Among 8 crystals that contain silicon, the aim is to find one whose density equals 5.06 g/cm³ to within 0.30 g/cm³. Candidates are calculated one after another with PBE in VASP. For all candidates, the mean atomic mass is already available, as listed below.

```
candidate          mean atomic mass (u)
Pt3IrSi4 (I4mm)                  111.22
Hf2Si (I4/mcm)                   128.35
CoPdRu2Si8 (P4mm)                 49.35
SiGe5C2 (P-42m)                   51.91
Ti3NiSi4 (Pm)                     39.33
Pd2SiGe (Pmn2_1)                  78.39
NbSiC2 (R3m)                      36.25
VW3Si8 (Immm)                     68.93
```

The choice of candidates is guided by earlier results for crystals that contain silicon, in which a higher mean atomic mass mostly coincides with a higher density.

1. Starting with Pt3IrSi4, the density is found to be 12.68 g/cm³.
2. To bring the value down, the next candidate is NbSiC2, with a lower mean atomic mass of 36.25 u. Its result is 4.85 g/cm³.

This crystal matches the target 5.06 g/cm³, so the search stops here after two runs.